# Searching among crystals that contain nickel for a given basal-plane phonon-limited resistivity at 300 K

Among 13 crystals that contain nickel, we look for one with a basal-plane phonon-limited resistivity at 300 K of 6.0 μΩ cm, within 0.8 μΩ cm. The basal-plane phonon-limited resistivity at 300 K is calculated with PBEsol in the unnamed plane-wave code for one candidate after another.

Earlier calculations have already provided the Drude plasma energy for all candidates. They are collected in the following table.

| candidate | Drude plasma energy (eV) |
|---|---|
| In4NiPd (P4/mmm) | 7.3 |
| InNiCu2 (P4/mmm) | 6.6 |
| NiRuSi2 (P4mm) | 3.2 |
| AlGaNi2 (P4/mmm) | 7.2 |
| NiCuRu (P3m1) | 6.1 |
| Al3NiRu2 (P4/mmm) | 5.4 |
| Al3NiIrRu (P4mm) | 4.6 |
| NiIr3 (P4/mmm) | 7.5 |
| Al3NiPtIr (P4mm) | 5.3 |
| Al3Ni2Ru (P4/mmm) | 5.2 |
| LaNi2P2 (I4/mmm) | 4.0 |
| TiAl2Ni (P4/mmm) | 4.3 |
| NiAgSn2 (P-3m1) | 6.4 |

For crystals that contain nickel, earlier results suggest that Drude plasma energy and basal-plane phonon-limited resistivity at 300 K mostly move in opposite directions. A candidate with a higher Drude plasma energy is therefore likely to have a lower basal-plane phonon-limited resistivity at 300 K, and we choose accordingly.

The first candidate is NiAgSn2, and its basal-plane phonon-limited resistivity at 300 K comes out as 7.2 μΩ cm.

Too high, then, and so the next candidate should have a higher Drude plasma energy. We take InNiCu2 (6.6 eV) and find 7.0 μΩ cm.

The value lies above the target. Moving to a higher Drude plasma energy, we calculate AlGaNi2, whose Drude plasma energy is 7.2 eV, and get 7.3 μΩ cm.

The value for AlGaNi2 lies further from the target, which the rule of thumb did not predict. So the Drude plasma energy is not all that matters, and we go on. Since we are above the target, we choose a crystal with a higher Drude plasma energy. In4NiPd, at 7.3 eV, gives 5.6 μΩ cm.

This is the crystal we were looking for, and the search ends here after four runs.